At which biaxial strain in the (100) plane does the density of Mg3Cd2O5 (I4/mmm) come to 5.714 g/cm³, within 0.010 g/cm³? This is found out here by a series of calculations with PET-OMAD-S, carried out in UPET. Calculations can be run only at the following settings: -1.2, 0, +1.2 and +2.4 %.

To begin with, a calculation is made at +1.2 %. It gives 5.541 g/cm³. So far the result is too low. It is known that stretching a crystal usually lowers its density. Accordingly, -1.2 % is tried next, and 5.715 g/cm³ is obtained.

The target is therefore met within the tolerance, and the search ends here after two runs. If the runs are interpolated, exactly 5.714 g/cm³ would be reached at about -1.19 %.